This section asks which biaxial strain in the (010) plane gives SiGe7 (Cm) an in-plane stress of 1.53 GPa, within 0.40 GPa. Each run is a Tersoff calculation in LAMMPS 22 Jul 2025. The calculations are limited to a fixed set of settings, namely -2, -1, +1 and +2 %.

The first run, at -1 %, gives -1.86 GPa. So far the value is too low. Since more stretching needs more tensile stress, the next run moves to the side that this points to, with +2 %, and gives 3.30 GPa. A linear estimate through the two most recent results points to about +1.0 %. At +1 %, the nearest setting available, we get 1.72 GPa. With the result inside the tolerance around the target of 1.53 GPa, the search is complete.